We look for a crystal among 8 sheets that contain tin with an electron affinity of 5.5 eV, to within 0.1 eV. Each candidate is calculated separately, using rev-vdW-DF2 in VASP 6.6.1. The table below lists the band gap of every candidate, as known from earlier calculations.

| candidate | form | band gap (eV) |
|---|---|---|
| Sn2SbS2I3 | single layer | 1.1 |
| GeSnO2 | single layer | 1.8 |
| ZrSnF6 | single layer | 4.9 |
| BaSnF4 | 2 layers | 3.5 |
| MgSnO2 | 2 layers | 1.4 |
| NiSnBr6 | 2 layers | 1.1 |
| SnO2 | single layer | 2.6 |
| SnSe2 | 2 layers | 0.6 |

Earlier results for sheets that contain tin show that those with a larger band gap mostly have a smaller electron affinity. This guides which candidate to try next.

We start with BaSnF4, which gives 2.3 eV. Too low, so we choose a smaller band gap. The next candidate is Sn2SbS2I3 (1.1 eV), which gives 4.5 eV. The target lies above this result, so the search continues with SnSe2, which has a smaller band gap of 0.6 eV. It yields 5.6 eV. This crystal therefore meets the target of 5.5 eV, and the search is complete after three runs.